**Crystals that contain carbon: picking a crystal by its minimum direct gap**

Which of 12 crystals that contain carbon has a minimum direct gap of 1.122 eV, within 0.100 eV? You calculate the minimum direct gap for one candidate at a time with SCAN in VASP. All calculations use geometries relaxed beforehand with PBEsol. The mean atomic mass is known for all candidates and appears in the following table.

```
candidate          mean atomic mass (u)
TiSi5C6 (P3m1)                       22
TiSi4C5 (P3m1)                       22
SnC (zinc blende)                    65
BaGeCO (P3m1)                        59
BaTiCO (P3m1)                        53
CaMgC2O6 (R-3)                       18
SiC (wurtzite)                       20
Si14SnC (P-42m)                      33
ZrSiC2 (R3m)                         36
KCSN (Pbcm)                          24
SnC (R3m)                            65
Si3C (R3)                            24
```

For crystals that contain carbon, previous calculations show that mean atomic mass and minimum direct gap mostly move in opposite directions. A higher mean atomic mass thus points to a smaller minimum direct gap, and we choose accordingly. You start with Si14SnC, which gives 0.348 eV. Since the value falls short of the target, Si3C comes next, with a lower mean atomic mass of 24 u. It gives 1.096 eV. Si3C yields 1.096 eV and meets the target. This takes two runs in total.